TaSeN (P2_1/c): the strain along [010] under uniaxial stress that gives a chosen uniaxial stress

The uniaxial stress of TaSeN (P2_1/c) is to be brought to −1.63 GPa, within 0.30 GPa, by choosing the strain along [010] under uniaxial stress. The calculations use UPET 0.3.1 with PET-MAD-S 1.6. Calculations can be done at -1.6, -0.8, +0.8 and +1.6 % and at no other setting.

The search begins at −1.6 %, with a result of −2.99 GPa.
It is known that more stretching needs more tensile stress. With the current value too low, the search continues at −0.8 %, which yields −1.48 GPa.
This is within the tolerance, and the search ends.
By interpolation between the runs, exactly −1.63 GPa corresponds to about −0.879 %.